## Search among crystals of space group Fm-3m for a target density of states near the Fermi level

This memo sets out a search among 16 crystals of space group Fm-3m for a density of states near the Fermi level of 0.839 states/eV per atom within 0.020 states/eV per atom, calculating one candidate at a time with PBEsol in SIESTA 5.4.2. Earlier calculations give the following values of volume per atom for the candidates.

| candidate | volume per atom (Å³) |
|---|---|
| CuAg7 | 16.08 |
| SnPb3 | 30.12 |
| Cu7Au | 12.13 |
| Ba2TiMoO6 | 12.81 |
| K2TaBr6 | 30.24 |
| Cs2PbClF6 | 22.01 |
| K2TeBrF6 | 22.81 |
| AlCu3 | 12.04 |
| Cs2TlNiF6 | 17.55 |
| Ba2TaRuO6 | 13.10 |
| Au7Sn | 17.84 |
| LiAg7 | 16.44 |
| Li3Zn | 15.41 |
| K2PbClF6 | 20.84 |
| Cu7Pd | 11.71 |
| InAu3 | 18.30 |

Past results for crystals of space group Fm-3m suggest that a larger volume per atom mostly means a higher density of states near the Fermi level, and this is used to guide the search.

Starting with InAu3, the density of states near the Fermi level comes out at 0.279 states/eV per atom. The value falls short of the target. We therefore moved to SnPb3, whose volume per atom is larger at 30.12 Å³, and obtained 0.553 states/eV per atom. Next comes K2TaBr6, chosen for its larger volume per atom of 30.24 Å³ because the last result was too low, and it yields 0.850 states/eV per atom. This crystal fits the target, and the search stops here.